### Crystals that contain hafnium: selection by maximum zone-centre phonon frequency without LO shift

Among 14 crystals that contain hafnium, a crystal with a maximum zone-centre phonon frequency without LO shift of 235 cm⁻¹ ± 20 cm⁻¹ is sought. Candidates are calculated one by one with MACE-MPA-0 in MACE 0.3.16.

Values of the volume per atom from earlier calculations are given for each candidate in the table below.

| candidate | structure | volume per atom (Å³) |
|---|---|---|
| Sr2HfTiO6 | P4/m | 13.104 |
| Hf6GaPb | Pm-3 | 21.325 |
| HfSeO | half-Heusler | 17.580 |
| HfNb2V3N6 | P3m1 | 9.973 |
| HfNbGe2O8 | P-4m2 | 10.726 |
| HfO2 | P2_1/c | 11.754 |
| HfW3Se8 | P1 | 20.350 |
| ZrHfGe2O6 | Pmm2 | 14.433 |
| BaHfAl2O6 | P2_1/m | 14.264 |
| Zr2Hf4P5C | Cm | 16.938 |
| HfTa3C4 | C2/m | 11.434 |
| HfV2Co2 | I4/mmm | 14.358 |
| HfVWC3 | P-3m1 | 10.558 |
| HfNbSi | Pnma | 17.598 |

Trend for crystals that contain hafnium from earlier results: larger volume per atom, mostly lower maximum zone-centre phonon frequency without LO shift. The search follows this trend. Run 1: HfNbSi, maximum zone-centre phonon frequency without LO shift 357 cm⁻¹. Too high. Moving to a larger volume per atom, HfW3Se8 (20.350 Å³) is calculated next and gives 228 cm⁻¹. This meets the target within the tolerance, and the search among the crystals ends here.